Which of 8 crystals of three elements has a volume per atom of 26.53 Å³, within 0.90 Å³? To find out, the volume per atom is calculated for one candidate at a time with rSCAN in VASP 6.6.1. Each candidate's mean atomic mass, known beforehand, appears in the table that follows.

| candidate | structure | mean atomic mass (u) |
|---|---|---|
| GeSb2Te4 | I-4m2 | 118 |
| TaAl10W | P312 | 53 |
| TiNbN2 | C2/m | 42 |
| Na2Cd3Te4 | P-43m | 99 |
| GeSb2Se4 | I-4m2 | 90 |
| HfSiC2 | P3m1 | 58 |
| ZnNi2O4 | spinel | 35 |
| GeSb2S4 | I-4m2 | 63 |

Among crystals of three elements, a higher mean atomic mass has mostly gone together with a larger volume per atom in earlier results, and the search uses this to decide which candidate to try.

We start with TaAl10W, for which the calculation gives 15.46 Å³.

The result falls short of the target. We therefore choose GeSb2Se4, with its higher mean atomic mass of 90 u, and the calculation gives 26.11 Å³.

This crystal is therefore the one the search was looking for.